Question: at which biaxial strain in the (100) plane does the mean nearest-neighbour distance of Ni2SiGe (P2_1/m) reach 2.298 Å, within 0.001 Å? Calculations with PBEsol in VASP answer it. Runs are possible only at -1.6, -0.8, 0, +0.8 and +1.6 %.

A run at 0 % opens the search with 2.291 Å. The value so far is too low. Since stretching a crystal usually moves its atoms apart, the next run uses +0.8 %. It gives 2.294 Å.

By a straight line through the two latest runs, the target falls at about +1.87 %. The closest setting, +1.6 %, yields 2.299 Å. That is within the tolerance. The search ends after three runs.

The table below lists all runs in the order in which they were made.

```
strain (%)  mean nearest-neighbour distance (Å)
0                                         2.291
0.8                                       2.294
1.6                                       2.299
```